We sought to identify which of 9 crystals that contain platinum has a Fermi velocity of 3.0 ×10⁵ m/s, to within 0.2 ×10⁵ m/s, by calculating the Fermi velocity of one candidate at a time with LDA in VASP. Prior to these calculations, all structures were relaxed with PBEsol.

Below, the candidates are listed together with their previously known mean atomic mass.

```
candidate,mean atomic mass (u)
LiTiFePt (F-43m),76
AuPt (R-3m),196
NaInPtPb (F-43m),135
ZnCdPt2 (P4/mmm),142
PtTeSe (P3m1),134
FeNi2Pt (Pmmm),92
LaZnPt2 (P4/mmm),149
CoPt (WC type),127
CoNiPt2 (Pmmm),127
```

In previous work on crystals that contain platinum, crystals with a higher mean atomic mass were found for the most part to have a higher Fermi velocity. This observation informed the order in which candidates were examined.

The search started with NaInPtPb, yielding 8.7 ×10⁵ m/s. Since the value was too high, LiTiFePt was calculated next, its mean atomic mass of 76 u being lower. The result was 2.9 ×10⁵ m/s. As the value lies within the tolerance, this is the crystal sought, found after two runs.